The search covers 14 crystals of the CdI2 type, with a target maximum zone-centre phonon frequency without LO shift of 249 cm⁻¹ and a tolerance of 20 cm⁻¹. Calculations are made with PBEsol in GPAW, one candidate at a time.

From previous calculations, the volume per atom is available for each candidate. These values are given below.

```
candidate	volume per atom (Å³)
HfTe2	28.6
CaGe2	22.6
Ta2C	13.6
V2B	11.2
Al2Co	13.4
Ta2Nb	18.2
MgSi2	19.0
Ta2B	14.3
Co2Pd	12.1
V2C	10.7
Al2In	19.5
Nb2C	13.8
BaSi2	24.6
Al2Ni	13.5
```

For crystals of the CdI2 type, earlier calculations indicate that the maximum zone-centre phonon frequency without LO shift is mostly lower where the volume per atom is larger. Candidates are selected with this in mind. For V2C, the first candidate, the maximum zone-centre phonon frequency without LO shift comes out as 698 cm⁻¹. The result is too high. CaGe2, whose volume per atom is larger at 22.6 Å³, follows and gives 232 cm⁻¹. With two runs made in total, this crystal is identified as the one sought.